**Selecting from crystals that contain chromium by density**

Among 16 crystals that contain chromium, one with a density of 10.52 g/cm³ within 0.30 g/cm³ is sought. PBEsol calculations in VASP, one candidate at a time.

The candidates with their known mean atomic mass:

```json
[
  {"candidate": "HfCrNO", "structure": "R3m", "mean atomic mass (u)": 65.1},
  {"candidate": "Hf5TiCr2N8", "structure": "I4/mmm", "mean atomic mass (u)": 72.3},
  {"candidate": "CrCo2Si", "structure": "Heusler", "mean atomic mass (u)": 49.5},
  {"candidate": "Cr3Te2Se", "structure": "P-6m2", "mean atomic mass (u)": 81.7},
  {"candidate": "CrNi2B3", "structure": "Amm2", "mean atomic mass (u)": 33.6},
  {"candidate": "CrCuSe2", "structure": "R3m", "mean atomic mass (u)": 68.4},
  {"candidate": "Cr3Ga", "structure": "Pm-3n", "mean atomic mass (u)": 56.4},
  {"candidate": "MnCr2Te4", "structure": "C2/m", "mean atomic mass (u)": 95.6},
  {"candidate": "TiCrN2", "structure": "P-6m2", "mean atomic mass (u)": 32.0},
  {"candidate": "TiCr4C5", "structure": "R-3m", "mean atomic mass (u)": 31.6},
  {"candidate": "Nb2CrWN4", "structure": "Pmm2", "mean atomic mass (u)": 59.7},
  {"candidate": "HfCrCN", "structure": "P3m1", "mean atomic mass (u)": 64.1},
  {"candidate": "Ti4CrAlN2", "structure": "P-6m2", "mean atomic mass (u)": 37.3},
  {"candidate": "PrCrSe3", "structure": "cubic perovskite", "mean atomic mass (u)": 86.0},
  {"candidate": "CaMgCr4O8", "structure": "F-43m", "mean atomic mass (u)": 28.6},
  {"candidate": "CrWN", "structure": "P4/nmm", "mean atomic mass (u)": 83.3}
]
```

Earlier results for crystals that contain chromium show that a higher mean atomic mass mostly goes with a higher density. This guides the choice of candidates.

Starting with Hf5TiCr2N8: density 11.33 g/cm³. Above the target, so a lower mean atomic mass is tried next. HfCrNO, at 65.1 u, gives 10.60 g/cm³. Close enough to 10.52 g/cm³, so this is the crystal sought.